## Search over pressure for a given density of VW3Se2S6 (P3m1)

The aim of this series of runs is to find the pressure at which the density of VW3Se2S6 (P3m1) reaches 7.302 g/cm³, within 0.020 g/cm³. Each run is an r2SCAN+D3(BJ) calculation in VASP. Because runs are possible only at 0, 1, 2 and 4 GPa, any setting outside this list lies beyond what the data set can address.

The initial run is made at 0 GPa and gives 7.142 g/cm³.

The value so far was too low, and since pressure raises the density, the search moved to 1 GPa, which gave 7.292 g/cm³.

The result falls within the tolerance around the target 7.302 g/cm³, which ended the search after two runs.